At what biaxial strain in the (0001) plane does NbN (WC type) attain a mean nearest-neighbour distance of 2.228 Å, to within 0.001 Å? Calculations with PBE in the unnamed plane-wave code are used to answer this. Within this study, a crystal can be evaluated at -2.4, -1.6, -0.8 and 0 % only.

A first calculation is made at 0 % and returns 2.236 Å. So far the value is too high. It is known that stretching a crystal usually moves its atoms apart. The search therefore moves to −1.6 %, and the result is 2.221 Å. A straight line through the last two results reaches the target at about −0.85 %. The nearest available setting, −0.8 %, gives 2.228 Å. This is within the tolerance around the target, and no further runs are needed. The search required three runs in total.

The complete set of runs, arranged in the order in which they were made, is given in the table below.

| strain (%) | mean nearest-neighbour distance (Å) |
|---|---|
| 0 | 2.236 |
| −1.6 | 2.221 |
| −0.8 | 2.228 |